Selecting a crystal from crystals of space group R-3m that contain nitrogen by its density

Which of 13 crystals of space group R-3m that contain nitrogen has a density of 7.004 g/cm³, to within 0.300 g/cm³? To answer this, the density is calculated candidate by candidate with r2SCAN, using the unnamed code. The following table lists the mean atomic mass of each candidate, which is already known.

\begin{tabular}{lr}
\hline
candidate & mean atomic mass (u) \\
\hline
ScInN2 & 46.95 \\
Mg2Ni3N & 39.78 \\
Hf3N2 & 112.70 \\
Hf5C2N3 & 95.85 \\
LaY4N5 & 56.46 \\
Zr3Ge3N8 & 43.12 \\
Ga4InN5 & 46.37 \\
TiNbN2 & 42.20 \\
Ga3AlN4 & 36.52 \\
Y2CN & 50.96 \\
ZrTi4N5 & 35.27 \\
Ti3AlN4 & 28.33 \\
Ti7CN6 & 30.79 \\
\hline
\end{tabular}

The choice of candidate follows a trend seen in earlier results for crystals of space group R-3m that contain nitrogen: where the mean atomic mass is higher, the density is mostly higher as well.

As the first candidate we take Ti7CN6. Its density comes out at 5.344 g/cm³.

Since the result lies below the target, we turn to a crystal with a higher mean atomic mass, namely Ga4InN5 at 46.37 u. It gives 7.690 g/cm³.

By a straight line through the last two results, the target lies near a mean atomic mass of 41.81 u. TiNbN2 comes closest among the rest (42.20 u) and gives 6.937 g/cm³.

With this value inside the tolerance, the crystal sought has been found, and the search ends after three runs.